I wanted to know at which biaxial strain in the (001) plane the mean nearest-neighbour distance of GaInN2 (P-4m2) reaches 2.0114 Å, within 0.0004 Å. I answered this with calculations using LDA in CP2K 2026.2. Calculations are possible at -0.5, 0, +0.5 and +1 % only, and at no other setting.

A first calculation at 0 % gives 2.0053 Å. So far the value is too low. Since stretching a crystal usually moves its atoms apart, I moved to +1 %, which gives 2.0113 Å. The result meets the target of 2.0114 Å within the tolerance, so the search ends after two runs.